There are 11 crystals of space group C2 that contain oxygen to choose from, and the one wanted has a Debye temperature of 428.26 K, to within 7.00 K. Its Debye temperature is found by calculations with MACE-MPA-0 in MACE 0.3.16, done for one candidate after another.

From previous calculations, the mean nearest-neighbour distance is known for all of the candidates. These values are collected in the table.

| candidate | mean nearest-neighbour distance (Å) |
|---|---|
| Li4ZrHfO6 | 2.0904 |
| Zr6HfGeO16 | 2.0065 |
| Lu3Y3Ta2O14 | 2.0918 |
| Si3CO8 | 1.5321 |
| LuYSi2O7 | 1.7507 |
| Lu2Y2S5O | 2.4768 |
| LaLuTa2O8 | 1.9851 |
| LaTa2AlO8 | 1.9333 |
| LaYSi2O7 | 1.7686 |
| Mg3ZnGe4O12 | 1.8211 |
| WSnO5 | 1.9302 |

For crystals of space group C2 that contain oxygen, previous calculations suggest that a larger mean nearest-neighbour distance usually goes together with a smaller value of the Debye temperature. The search made use of this trend. The first calculation is for LuYSi2O7 and gives 504.54 K. Since the result is above the target, a crystal with a larger mean nearest-neighbour distance is chosen next. This is LaTa2AlO8, whose mean nearest-neighbour distance is 1.9333 Å, and it gives 391.10 K. The last two results give a straight line. The target lies at a mean nearest-neighbour distance of about 1.8735 Å. Of the candidates left, Mg3ZnGe4O12 is closest (1.8211 Å). It gives 541.75 K. A straight line through the two latest results points to a mean nearest-neighbour distance near 1.9056 Å. The remaining candidate closest to this is WSnO5 (1.9302 Å). The calculation yields 428.03 K. This result is close enough to the target of 428.26 K, so the search ends with this crystal after four runs.